The task is to find the share of Ir replaced by Co at which Ir (fcc) has a volume per atom of 11.24 Å³, to within 0.20 Å³. The calculations use PBEsol in VASP. The available settings are 0, 25, 50, 75 and 100 %, and no others can be used for a run.

The starting run at 0 % comes out at 14.08 Å³.

The first run used a setting at one end of the range, and its value came out too high. That leaves only settings on one side, so the next run uses 25 %, which gives 13.17 Å³.

From the last two runs, a straight line suggests 78 %. We take the nearest available setting, 75 %, and obtain 11.19 Å³.

Since this lies within the tolerance, we stop here.